## Tuning the band gap of GeSe (single layer) by share of Se replaced by S

We searched for the share of Se replaced by S that brought the band gap of GeSe (single layer) to 1.188 eV, to within 0.020 eV, using LDA+SOC calculations in VASP. All crystal structures had been relaxed beforehand using PBE. Only a fixed set of settings was available for the simulations: 0, 25, 50, 75 and 100 %.

The search began at 75 %, which gave 1.321 eV. Too high, and with only one point the direction was unknown. A second run at 100 % gave 1.515 eV. A straight line through the last two runs reached the target at about 58 %. The nearest available setting was 50 %, which gave 1.179 eV. This result fell within the tolerance, so no further runs were needed. In all, the search took three runs.